This search targets a volume per atom of 12.88 Å³, within 0.04 Å³, for WSi2 (P6_222). The variable is the biaxial strain in the (11-20) plane, and PET-MAD-S 1.6 calculations in UPET 0.3.1 supply each value. Only the settings -2, -1, 0, +1 and +2 % enter the calculations, so the answer must come from among them.

Starting at +2 %, we find 13.65 Å³. The value so far is too high. Since stretching a crystal usually gives it more volume, the search moves to +1 %, which gives 13.45 Å³. The linear estimate from the last two runs points to about −1.8 %. We run the nearest available setting, −2 %, and obtain 12.86 Å³. This meets the target of 12.88 Å³ within the tolerance, so no further runs are needed.

The runs discussed above appear in order in the following table.

\begin{tabular}{lr}
\hline
strain (\%) & volume per atom (Å³) \\
\hline
2 & 13.65 \\
1 & 13.45 \\
-2 & 12.86 \\
\hline
\end{tabular}